## Screening crystals of space group P2_1/m by Young's modulus

We look for a crystal among 12 crystals of space group P2_1/m with a Young's modulus of 323.42 GPa, to within 10.00 GPa. Each candidate is calculated separately, using PET-OMat-S in UPET. The following table gives the mean nearest-neighbour distance for each candidate, as obtained in earlier calculations.

```
candidate   mean nearest-neighbour distance (Å)
ScVB2                                    2.0709
ZrHfRuN3                                 2.1681
Ir2SiGe                                  2.4473
MnCoB2                                   1.9665
Rb2Li2SeS                                2.8231
ZrNbSi2                                  2.5605
CoPdSi2                                  2.3267
Ag3SiP7                                  2.2921
CoNiPd2Pt2                               2.6049
TiNbCo2Si2                               2.3912
Zr3CN2                                   2.2973
Sc2AlN3                                  2.1498
```

Among crystals of space group P2_1/m, a larger mean nearest-neighbour distance has mostly gone with a lower Young's modulus in earlier results, and the search uses this to choose the next candidate.

The search begins with Ir2SiGe, whose Young's modulus is 199.62 GPa.

That is too low, so the next candidate has a smaller mean nearest-neighbour distance: ZrHfRuN3, with 2.1681 Å. It gives 297.23 GPa.

A linear estimate based on the last two results points to a mean nearest-neighbour distance of about 2.0932 Å. The nearest candidate still available is ScVB2, with 2.0709 Å. It gives 326.95 GPa.

This crystal therefore meets the target of 323.42 GPa, and the search is complete after three runs.